## Picking one of the crystals of four elements by its density

The goal is a density of 11.1 g/cm³, within 0.2 g/cm³. The candidates are 10 crystals of four elements. We calculate them one after the other with PBEsol, using CP2K.

The table below lists the known mean atomic mass of each candidate.

| candidate | mean atomic mass (u) |
|---|---|
| Al8CoCuRh2 (Cmmm) | 45 |
| Sc2AlGaN4 (P2/m) | 30 |
| TiTaCo9Mo (P4mm) | 71 |
| YNbCoAu (Amm2) | 109 |
| Hf3Rh3SiGe2 (P-6) | 113 |
| ZrMoSi3Ge (Amm2) | 57 |
| TaAlAgRu (F-43m) | 104 |
| Ba2Sn2Te3Se3 (P-6m2) | 113 |
| ZrNbPb2O6 (R3m) | 69 |
| BaTiAl2O6 (R32) | 34 |

This rule holds for crystals of four elements in earlier results: if the mean atomic mass is higher, the density is mostly higher too. It guides the search.

The first candidate is Sc2AlGaN4. The calculation gives 5.0 g/cm³. Too low. We move to a higher mean atomic mass and choose TaAlAgRu, whose mean atomic mass is 104 u. The result is 11.1 g/cm³. This matches the target of 11.1 g/cm³. The search ends here.